## Identification of a crystal with a specified effective hole mass among crystals of three elements

The aim is to identify, among 16 crystals of three elements, one with an effective hole mass of 0.524 mₑ within 0.080 mₑ. The candidates are calculated one after the other with vdW-DF in SIESTA 5.4.2.

Values of the minimum direct gap are available from earlier calculations for all candidates and are summarised in the following table.

```
candidate         structure  minimum direct gap (eV)
Al3InO6                  R3                      3.4
ScAlO3     cubic perovskite                      2.2
ZnSiN2                  R3m                      0.7
GaInP2                 P3m1                      0.3
AlB3N4                P-43m                      4.0
TiSiO4                 Cmmm                      1.1
NaScO2             I4_1/amd                      3.5
ScBN2                  Pmma                      1.4
Zr2CN4                P-3m1                      2.3
YTaO4                 P-4m2                      2.7
NaReO4             I4_1/amd                      3.8
LaAuSe2                Pnnm                      1.9
Ti2CN4                P-3m1                      1.4
ZrCO4              I4_1/amd                      4.1
Zr3HfS8               P-4m2                      0.9
CaTiO3     cubic perovskite                      2.3
```

Earlier results for crystals of three elements show that those with a larger minimum direct gap mostly have a larger effective hole mass. This is used to guide the choice of candidates.

1. As the first candidate, TiSiO4 is taken. Its effective hole mass comes out as 1.929 mₑ.
2. To lower the result, a crystal with a smaller minimum direct gap is required, and GaInP2, with 0.3 eV, is selected. It gives 0.105 mₑ.
3. A straight line through the last two points meets the target at a minimum direct gap of about 0.5 eV. The candidate nearest to this among those left is ZnSiN2 (0.7 eV), which gives 0.573 mₑ.

With this, the crystal that was sought has been found.